### Finding the share of Al replaced by B that gives AlP (zinc blende) a chosen density

MACE-MPA-0 calculations in MACE are used to find the share of Al replaced by B at which the density of AlP (zinc blende) equals 2.41 g/cm³ to within 0.03 g/cm³. Runs are available at 0, 25, 50, 75 and 100 % and at no other settings.

Starting at 75 %, we get a result of 2.85 g/cm³. That is above the target. To learn which way to go we need a second point, and at 50 % the result is 2.63 g/cm³. The linear estimate from the last two runs is about 25 %. The nearest setting we can use is 25 %, and it gives 2.42 g/cm³. This is within the tolerance, so the search is complete.